Selection by formation energy among crystals that contain molybdenum

Among 11 crystals that contain molybdenum, one with a formation energy of 0.3736 eV/atom, within 0.0400 eV/atom, is sought. Candidates are calculated one at a time with PBEsol in VASP. Known mean atomic mass of the candidates:

```
candidate  structure  mean atomic mass (u)
W3Mo4           R-3m                   134
WMoN2          P-3m1                    77
HfW2Mo3N6      P-3m1                    77
TiVMo6N8       P-3m1                    49
RuMoN2        P4/mmm                    56
Al2RuMo5       P-4m2                    79
Cr3MoAs4        P2/m                    69
HfNb2MoN4       P2/m                    65
Nb2MoCN2       P-6m2                    54
TiWMoSi6        Fmm2                    55
TiMoCN           R3m                    42
```

Earlier results for crystals that contain molybdenum show that a higher mean atomic mass mostly goes with a higher formation energy. This guides the choice among the candidates.

The search starts with TiMoCN, whose formation energy comes out as −0.8653 eV/atom.

This is too low, so a crystal with a higher mean atomic mass comes next: Al2RuMo5, with 79 u. It gives −0.2226 eV/atom.

To bring the value up, W3Mo4 with a higher mean atomic mass (134 u) is calculated next: 0.3969 eV/atom.

This crystal meets the target 0.3736 eV/atom within the tolerance and ends the search after three runs.